# Finding the share of B replaced by Al that gives BN (zinc blende) a chosen bulk modulus

The question here is which share of B replaced by Al sets the bulk modulus of BN (zinc blende) to 317.4 GPa, within 9.0 GPa, and we answer it with PBEsol calculations in Quantum ESPRESSO 7.5. Calculations are possible at 0, 25, 50, 75 and 100 % and at no intermediate or further settings.

A first calculation at 0 % gives 385.6 GPa. A first result above the target at the outermost setting leaves only one direction open. The search therefore turns to 50 % and finds 267.6 GPa. From a linear estimate through the last two runs, the target lies at about 29 %. The closest setting we can use is 25 %, which gives 315.7 GPa. The value falls within the tolerance, and the search concludes here.